**Tuning the strain normal to the plane of W3Mo5 (C2) by biaxial strain in the (001) plane**

Goal: find the biaxial strain in the (001) plane at which the strain normal to the plane of W3Mo5 (C2) equals 2.071 % to within 0.200 %. Method: EAM calculations in LAMMPS. Only the following settings can be used in a run: -2.4, -1.2, +1.2 and +2.4 %.

The first run, at +1.2 %, gives -0.970 %. The next run uses -1.2 % and gives 1.053 %. This choice follows from two facts: the value so far is too low, and a crystal that is stretched in a plane usually gets thinner across it. The linear estimate from the last two runs is about -2.4 %. At -2.4 %, the nearest available setting, the result is 2.197 %. No further runs are needed, because this value is within the tolerance. In total, the search took three runs.